For Ga2InSbAs2 (Imm2), we search for the biaxial strain in the (001) plane that gives a maximum zone-centre phonon frequency without LO shift of 236 cm⁻¹ within 1 cm⁻¹, calculating each setting with PET-OMat-S in UPET. Keep in mind that calculations are available only at -2, -1, 0, +1 and +2 %, so the answer has to be one of these settings.

We start at 0 % and obtain 240 cm⁻¹.

Too high. To learn which direction helps, we make a second run at +1 % and obtain 236 cm⁻¹. The target is met within the tolerance, and the search is complete.